The share of Cd replaced by Zn needed for a chosen density in Cd3Se2S (R3)

Target: a density of 5.022 g/cm³ for Cd3Se2S (R3), with a tolerance of 0.020 g/cm³. We vary the share of Cd replaced by Zn and calculate each case with PBEsol in VASP. The settings we can actually compute are 0, 16.7, 66.7, 83.3 and 100 %, and no others.

Run one, at 83.3 %: 5.107 g/cm³. That is too high. One run does not tell us which way to go, so we try 66.7 % next and get 5.195 g/cm³.

The linear estimate from the last two runs is about 99 %. The nearest setting we can use is 100 %: 5.012 g/cm³. The result matches 5.022 g/cm³ within the tolerance, which ends the search after three runs.